## A chosen mean nearest-neighbour distance sought among crystals of space group Cm

The question was which of 14 crystals of space group Cm has a mean nearest-neighbour distance of 1.906 Å, within 0.020 Å. The mean nearest-neighbour distance was calculated with PET-MAD-S 1.6 in UPET, for one candidate at a time. Below, each candidate is given with its mean atomic mass, which was known in advance.

```
candidate	mean atomic mass (u)
ZnBe2CdTe3Se	82.2
Ga5AsPN3	49.7
AlGaIn2N4	47.8
In4AsN3	72.0
B2AsP	31.9
TaNb5N6	60.8
AlGa5N6	38.3
MgGe2SnN4	43.0
TaAsP	95.6
ScAl4InN6	29.3
AlGa3B2N6	28.5
Zn5HgTe6	107.8
Cu3I2Br	87.4
Al2GaInSbAs3	73.1
```

Among crystals of space group Cm, earlier results indicate that the mean nearest-neighbour distance is mostly larger where the mean atomic mass is higher. This served as a guide in the search.

The search was started with ZnBe2CdTe3Se, which gave 2.430 Å. To bring the result down, AlGa5N6 was taken next, as its mean atomic mass of 38.3 u is lower. It gave 1.926 Å. This agrees with the target of 1.906 Å within the tolerance, and the search was concluded with this crystal. In total, two runs were made.